The aim is to find the pressure at which SiPbN2F2 (Cmmm) has a volume per atom of 11.7 Å³, within 0.1 Å³. Method: CHGNet 0.3.0 in the chgnet package. The search is limited to 0, 2.5, 5 and 7.5 GPa, as runs at other settings are not possible.

The search starts at 0 GPa, with a result of 12.4 Å³. The current value is too high. It is known that pressure lowers the volume per atom. This points to 2.5 GPa, and the run there gives 12.1 Å³. A straight line through the two latest runs points to about 5.8 GPa. The run at 5 GPa, closest to it, gives 11.9 Å³. A straight line through the last two runs reaches the target at about 7.5 GPa. The nearest available setting is 7.5 GPa, which gives 11.7 Å³. That result is close enough to 11.7 Å³. The search stops after four runs.